Which of 14 crystals of three elements has a minimum optical phonon frequency of 107.7 cm⁻¹, within 3.0 cm⁻¹? We calculate the minimum optical phonon frequency one candidate at a time with PBEsol+D3 in GPAW 26.7.0. Each candidate comes with a known mean atomic mass, listed below.

| candidate | mean atomic mass (u) |
|---|---|
| AlSbAs2 (P-4m2) | 75 |
| Ga2AsP (P3m1) | 61 |
| Zn3Te2Se (I-4m2) | 88 |
| GaInS2 (R3m) | 62 |
| NaBeSb (P6_3/mmc) | 51 |
| GaAlAs2 (P-4m2) | 62 |
| Ga2SeS (P-6m2) | 63 |
| GaBP2 (R3m) | 36 |
| GaInSe2 (R3m) | 86 |
| GaAlSb2 (P-4m2) | 85 |
| GaAlP2 (P-4m2) | 40 |
| GaIn2P3 (I-4m2) | 65 |
| GaBP2 (P3m1) | 36 |
| Cd2SeS (P-6m2) | 84 |

Among crystals of three elements, a higher mean atomic mass mostly goes with a lower minimum optical phonon frequency, according to earlier results. This guides our choice of candidates.

We start with GaInSe2, which gives 48.3 cm⁻¹.

That is too low, so we take a crystal with a lower mean atomic mass: NaBeSb, with 51 u. It gives 53.2 cm⁻¹.

We need a lower mean atomic mass and take GaBP2 (P3m1), with 36 u. It returns 106.2 cm⁻¹.

The result satisfies the target 107.7 cm⁻¹, so the search ends here. It takes three runs.